The task is to identify, among 16 crystals of four elements, one with a density of 6.4 g/cm³ within 0.1 g/cm³. Calculations with PBE+D3(BJ) in the unnamed code are carried out for one candidate at a time. Each candidate's mean atomic mass, known beforehand, is given in the following table.

```
candidate           mean atomic mass (u)
LaBiI2O2 (P4mm)                      106
VMo3SeS7 (Cm)                         54
Zr2Hg2P3Cl3 (C2/m)                    78
ZrHfSnSe6 (P312)                      96
BiSbTe2Se (C2/m)                     133
Li3AgAuH5 (Imm2)                      33
HfPtTe2Se2 (Pm)                      131
GeSnSe2S2 (Pm)                        69
Sb2TeSeS (R3m)                        96
Hf2TeSe2S (P3m1)                     112
ZrHf4Se8S2 (P3m1)                    100
Zn6As3BrCl2 (P31m)                    64
ZrHfTe2Se2 (Cm)                      114
VWSeS3 (P3m1)                         68
HfSnSe2S2 (P3m1)                      87
LiNbNCl (P-6m2)                       37
```

For crystals of four elements, a higher mean atomic mass has mostly been accompanied by a higher density in earlier results. This relation is used to direct the search.

The first candidate is HfPtTe2Se2, whose density comes out as 8.9 g/cm³. Since the value exceeds the target, the next candidate was chosen with a lower mean atomic mass. This is Zn6As3BrCl2, at 64 u, and the result was 4.4 g/cm³. Because the result is too low, a candidate with a higher mean atomic mass followed, namely ZrHfTe2Se2 with 114 u. The calculated value is 7.1 g/cm³. A linear estimate from the last two results suggests a mean atomic mass of roughly 101 u. The closest remaining candidate is ZrHf4Se8S2, with 100 u, whose calculation yielded 7.0 g/cm³. Because the result is too high, a candidate with a lower mean atomic mass followed, namely HfSnSe2S2 with 87 u. The calculated value is 6.1 g/cm³. The last result is too low, so a crystal with a higher mean atomic mass was taken next: ZrHfSnSe6, with a mean atomic mass of 96 u. It gave 6.4 g/cm³. This crystal meets the requirement, and the search is accordingly closed.